The aim is the pressure at which Si5Ge (P3m1) has a volume per atom of 20.283 Å³, to within 0.050 Å³. Calculations use PET-OMAD-S in UPET. Only the settings 0, 1, 2 and 3 GPa are available for calculation, and no values in between can be run.

First, 0 GPa: the run gives 20.413 Å³. It is known that pressure lowers the volume per atom. Because the current value is too high, the next run used 1 GPa and obtained 20.177 Å³. No available setting meets the tolerance. The target of 20.283 Å³ falls between the results of the adjacent settings 0 GPa and 1 GPa, with 1 GPa the closer at 20.177 Å³. By linear interpolation the target would be reached at about 0.6 GPa.